We look for the strain along [010] under uniaxial stress that brings the volume per atom of TiW (Cmmm) to 16.096 Å³ within 0.020 Å³, calculating with PBE in CP2K. Within this protocol, a run can be made at each of -3, -1.5, 0, +1.5 and +3 %, and at no setting outside this list.

A first calculation at 0 % returns 16.143 Å³. The value so far is too high. Since stretching a crystal usually gives it more volume, the next run moves to -3 %, which gives 15.992 Å³. A linear estimate from the last two points puts the target near -0.9 %, so the run is made at -1.5 %, the closest setting available, and gives 16.067 Å³. Settings -1.5 % and 0 % are adjacent, and their results enclose the target of 16.096 Å³. Both miss it by more than the tolerance. The best available choice is -1.5 %, which gives 16.067 Å³. A straight line between the two points crosses the target near -0.9 %.